Task: among 12 crystals of three elements, find one with a band gap of 3.30 eV, within 0.10 eV. Each candidate is calculated separately with LDA in CP2K. Before these calculations, the structures had been relaxed with another method, r2SCAN. The mean atomic mass of each candidate is already known and is listed below:

```
candidate          mean atomic mass (u)
In3Te2S (I4/mmm)                  105.3
K2SnCl6 (P4/mnc)                   45.5
MgSc2N (P6_3/mmc)                  32.1
SnSeS (Imma)                       76.6
Cr2AlC (P6_3/mmc)                  35.7
Cr3NiBi4 (P-3m1)                  131.3
GaAlAs2 (Pmn2_1)                   61.6
Zr3CN2 (P-3m1)                     52.3
ScAlO3 (R3c)                       24.0
AlBiO3 (R3c)                       56.8
LaY2Cd3 (P-3m1)                   109.0
Al3InN4 (Cm)                       31.5
```

Among crystals of three elements, earlier results show that a higher mean atomic mass mostly goes with a smaller band gap. We use this to choose the next candidate.

First, LaY2Cd3 is calculated, giving 0.00 eV. Too low. A lower mean atomic mass is needed, so Cr2AlC (35.7 u) is next, giving 0.00 eV. With the value below the target, Al3InN4 is chosen for its lower mean atomic mass of 31.5 u. It yields 2.34 eV. That is too low, so the next candidate should have a lower mean atomic mass: ScAlO3, with 24.0 u. It gives 4.57 eV. No untried candidate has a mean atomic mass between 24.0 u and 31.5 u, which is where the results so far and the search rule place the wanted crystal. With that, the search is over after four runs. The nearest value came from Al3InN4: 2.34 eV.